Goal: find the strain along [001] under uniaxial stress that gives PbTiO3 (P4mm) a uniaxial stress of 0.20 GPa, to within 0.03 GPa. Method: PBEsol in GPAW 26.7.0. The setting is limited to a fixed set. It can take -1.5, -0.75, +0.75 and +1.5 %, and nothing in between.

First run: -1.5 %. Result: -0.38 GPa. We try -0.75 % next, because the value is too low and more stretching needs more tensile stress. The run gives -0.18 GPa. Draw a straight line through the last two points. It hits the target near +0.68 %. The next run is at +0.75 % and gives 0.10 GPa. From the last two runs, a linear estimate gives about +1.29 %. The closest setting we can use is +1.5 %. This gives 0.21 GPa. Close enough. The search stops after four runs.